Finding the share of Ta replaced by Zr that gives Ta2NbCN2 (Amm2) a target density of states near the Fermi level

We want the density of states near the Fermi level of Ta2NbCN2 (Amm2) to come to 0.289 states/eV per atom, give or take 0.005 states/eV per atom, and we look for the share of Ta replaced by Zr that does this. Each run is a PBEsol calculation in SIESTA. Keep in mind that runs are possible only at 0, 8.33, 12.5 and 25 %.

We start at 8.33 % and obtain 0.264 states/eV per atom.

Too low. With only one point we do not yet know which way to move, so we run at 12.5 % and get 0.288 states/eV per atom.

This matches the target of 0.289 states/eV per atom within the tolerance, so the search stops after two runs.